Finding a wanted electron affinity among films that contain arsenic

The search covers 15 films that contain arsenic for an electron affinity of 5.09 eV, within 0.06 eV. Each candidate is run separately with PBEsol in GPAW. From earlier calculations, the candidates have the following mean nearest-neighbour distances:

```
candidate,crystal structure,film,mean nearest-neighbour distance (Å)
Ga5Sb3As2(11-20),R3m,4.2 Å,2.513
In3AsP2(100),I-4m2,6.3 Å,2.552
Al2InAsP2(11-20),P3m1,6.0 Å,2.394
AlGaInAs3(11-20),P3m1,8.2 Å,2.476
Ga4InSb2As3(010),Cm,8.4 Å,2.509
GaIn2As3(100),Imm2,4.2 Å,2.482
Al5AsP4(100),Imm2,5.8 Å,2.355
Al2InAs3(11-20),P3m1,8.2 Å,2.472
Tl3AsSe3(11-20),R3m,14.6 Å,2.676
Ga3In2SbAs4(010),Cm,8.4 Å,2.505
GaAlAs2(11-20),R3m,12.0 Å,2.448
Al2AsP(11-20),R3m,5.9 Å,2.372
B2SbAs(11-20),R3m,8.9 Å,2.089
RbYCdAs2(010),Cmc2_1,7.5 Å,2.759
In3SbAsP(010),Imm2,4.4 Å,2.579
```

For films that contain arsenic, earlier results suggest that the electron affinity is mostly smaller where the mean nearest-neighbour distance is larger, so the choice follows the mean nearest-neighbour distance.

First candidate: Al2InAs3(11-20), with an electron affinity of 4.17 eV.

The result is too low. Next comes Al5AsP4(100), whose mean nearest-neighbour distance is smaller (2.355 Å). It gives 5.23 eV.

Linear estimate: a mean nearest-neighbour distance of about 2.370 Å. Nearest remaining candidate Al2AsP(11-20) (2.372 Å), result 5.11 eV.

The result meets the target of 5.09 eV, which ends the search with this crystal.